**A target minimum direct gap among crystals of three elements**

We search 17 crystals of three elements for a minimum direct gap of 1.1 eV. The tolerance is 0.2 eV. Candidates are calculated one at a time with HSEsol in VASP. These calculations use structures that were relaxed with r2SCAN.

We already know the mean atomic mass of every candidate. It is listed below:

```
candidate         mean atomic mass (u)
LaScO3 (P3m1)                    46.37
ZnSnP2 (I-42d)                   61.51
CaCd2Sb2 (P-3m1)                101.68
ZnCd4Se5 (I-4m2)                 90.99
In2AsP (P3m1)                    83.88
VAlO4 (Cmmm)                     23.65
In7As2P5 (C2)                    79.18
K2SnCl6 (P2_1/c)                 45.51
Al5As2P3 (I-4m2)                 37.77
SnSeS (C2)                       76.58
Zn5Cd3S8 (P3m1)                  57.54
Ge5SnN8 (Pm)                     42.42
CaCN2 (R-3m)                     20.03
Sc2CdTe4 (I-4)                  101.82
LaYO3 (P3m1)                     55.16
LaSc3Se6 (Imm2)                  74.76
B2PN (P3m1)                      16.65
```

The trend holds within crystals of three elements. Earlier results link a higher mean atomic mass to a smaller minimum direct gap in most cases. So the mean atomic mass guides the choice.

We calculate B2PN first. Its minimum direct gap is 1.9 eV.

We are above the target. We pick a crystal with a higher mean atomic mass. That is Al5As2P3, with 37.77 u, and it gives 2.2 eV.

The rule of thumb does not hold for Al5As2P3. Its result moved away from the target. Clearly, the mean atomic mass is not the only factor. We are above the target. We pick a crystal with a higher mean atomic mass. That is Zn5Cd3S8, with 57.54 u, and it gives 2.2 eV.

Above the target, so we move to a higher mean atomic mass. SnSeS (76.58 u) yields 1.2 eV.

This is the crystal we wanted. No further candidates are needed.